Which of the crystals of four elements has the wanted mean nearest-neighbour distance

I looked for a mean nearest-neighbour distance of 2.5995 Å, within 0.0200 Å, among 8 crystals of four elements. Each candidate was calculated in turn, using PET-OMat-S in UPET 0.3.1. The table lists the mean atomic mass of each candidate. These values were known beforehand.

```
candidate	mean atomic mass (u)
Al2Cu2SeS3 (C2)	44.5
ZrHfNi4Si4 (Cmmm)	61.7
Cd2SnTe2Se (P-3m1)	113.0
Na2Cu2TeO6 (C2/m)	36.1
In6Te2SeS12 (I4/m)	67.0
GaAg3Pd3Sb (R3m)	104.3
Sr2MnHgO4 (P4/mmm)	61.8
Ti2TaNi3Ge3 (Amm2)	74.5
```

Among crystals of four elements, a higher mean atomic mass mostly goes with a larger mean nearest-neighbour distance. That guides the choice here. I started with Sr2MnHgO4, which gave 2.2316 Å. That is too low, so I picked a crystal with a higher mean atomic mass: GaAg3Pd3Sb, at 104.3 u. It gave 2.7248 Å. That is too high, so I picked a crystal with a lower mean atomic mass: Ti2TaNi3Ge3, at 74.5 u. It gave 2.4716 Å. The search came up empty after three runs. For a target of 2.5995 Å, the results and the search rule say the mean atomic mass should lie between 74.5 u and 104.3 u. No untried candidate does. GaAg3Pd3Sb was the closest, at 2.7248 Å.